### Locating the biaxial strain in the (001) plane at which Si3Sn (P-4m2) reaches a target volume per atom

We want to find the biaxial strain in the (001) plane at which Si3Sn (P-4m2) has a volume per atom of 23.18 Å³, give or take 0.08 Å³. The runs use PET-OMat-S in UPET. The choice is limited to -3, -1.5, 0, +1.5 and +3 %. Runs at other settings are not possible.

The search begins at 0 %, with a result of 23.81 Å³. The result so far is too high, and stretching a crystal usually gives it more volume. On that basis the search continues with −3 %, which returns 23.01 Å³. The target lies between the results at −3 % and 0 %, so we try −1.5 %, which lies between them. It gives 23.43 Å³. This search finds no suitable setting. The results for −3 % and −1.5 % lie on opposite sides of 23.18 Å³, and neither is within the tolerance. The nearer is −3 %, at 23.01 Å³. If the result changes linearly between them, the target corresponds to about −2.4 %.